This part of the data set asks at which number of layers the electron affinity of CdCl2 (P-4m2) reaches 4.291 eV, within 0.020 eV. The answer comes from calculations with r2SCAN+D3(BJ) in the unnamed plane-wave code. The settings covered by the runs are 1, 2, 3 and 5 layers. No other settings can be checked with this data.

Starting at 3 layers, the calculation gives 4.407 eV. That is too high, but one result alone does not tell which way to move. So the next run is at 1 layer, which gives 4.013 eV. The target lies between the results at 1 layer and 3 layers, so the next run is at 2 layers, between the two. It gives 4.291 eV. Since this falls within the tolerance, the search is complete.